This search goes through 12 films that contain sulfur to find one with a minimum direct gap of 6.2 eV, within 0.1 eV. The minimum direct gap is calculated with PBEsol in the unnamed plane-wave code, one candidate at a time.

Before we start, let's look at the mean nearest-neighbour distance of each candidate, as found in earlier calculations.

```json
[
  {"candidate": "Pb5Te2Se2S(010)", "crystal structure": "R3m", "film": "8.8 Å", "mean nearest-neighbour distance (Å)": 2.86},
  {"candidate": "Cd4PbS5(010)", "crystal structure": "C2/m", "film": "7.8 Å", "mean nearest-neighbour distance (Å)": 2.55},
  {"candidate": "Zn3Hg2SeS4(11-20)", "crystal structure": "–", "film": "8 Å, Se at the surface", "mean nearest-neighbour distance (Å)": 2.35},
  {"candidate": "ZrSO(101)", "crystal structure": "P4/nmm", "film": "9.3 Å", "mean nearest-neighbour distance (Å)": 2.26},
  {"candidate": "CaSO4(001)", "crystal structure": "Cmcm", "film": "10.5 Å", "mean nearest-neighbour distance (Å)": 1.62},
  {"candidate": "Cd3SeS2(100)", "crystal structure": "Imm2", "film": "8.4 Å", "mean nearest-neighbour distance (Å)": 2.49},
  {"candidate": "Al2In2S5O(100)", "crystal structure": "C2", "film": "18.1 Å", "mean nearest-neighbour distance (Å)": 2.22},
  {"candidate": "ZnS(11-20)", "crystal structure": "R3m", "film": "7.6 Å", "mean nearest-neighbour distance (Å)": 2.26},
  {"candidate": "Zr2Ge4SO11(10-11)", "crystal structure": "–", "film": "12 Å, S at the surface", "mean nearest-neighbour distance (Å)": 1.90},
  {"candidate": "TaAgS3(110)", "crystal structure": "Cmcm", "film": "9.7 Å", "mean nearest-neighbour distance (Å)": 2.43},
  {"candidate": "ZnBeS2(11-20)", "crystal structure": "R3m", "film": "5.4 Å", "mean nearest-neighbour distance (Å)": 2.10},
  {"candidate": "Zn2Cd3Se2S3(11-20)", "crystal structure": "R3m", "film": "4.0 Å", "mean nearest-neighbour distance (Å)": 2.36}
]
```

What do earlier results for films that contain sulfur tell us? Mostly, a larger mean nearest-neighbour distance goes together with a smaller minimum direct gap, and we will let this guide the choice.

The first candidate is ZnBeS2(11-20), and its minimum direct gap comes out as 2.3 eV.

Because the result is too low, we choose CaSO4(001), whose mean nearest-neighbour distance of 1.62 Å is smaller. Its result is 6.2 eV.

Here we have found the crystal we wanted, after two runs.